The search covers 9 crystals of three elements, with an effective electron mass of 0.141 mₑ, within 0.010 mₑ, as the aim. One candidate at a time is calculated with revPBE+D3(BJ) in Quantum ESPRESSO.

Earlier calculations supply the minimum direct gap of the candidates, which the table below collects.

```
candidate          minimum direct gap (eV)
MgGeO3 (P4mm)                          2.6
MgZnO2 (R-3m)                          2.4
InAlN2 (R3m)                           0.9
GaInN2 (P3m1)                          0.4
K3Ca2Cl7 (I4/mmm)                      5.3
MgHgS2 (R3m)                           0.9
CdPbI4 (P3m1)                          2.3
GaB3P4 (P-43m)                         0.3
KBiO2 (P4mm)                           1.1
```

Since earlier results for crystals of three elements mostly pair a larger minimum direct gap with a larger effective electron mass, the search is steered accordingly.

1. The calculation for MgZnO2, taken first, yields 0.294 mₑ.
2. Too high. Moving to a smaller minimum direct gap, the next candidate is MgHgS2 (0.9 eV), which gives 0.132 mₑ.

This is the crystal in question, and no further candidates need be examined.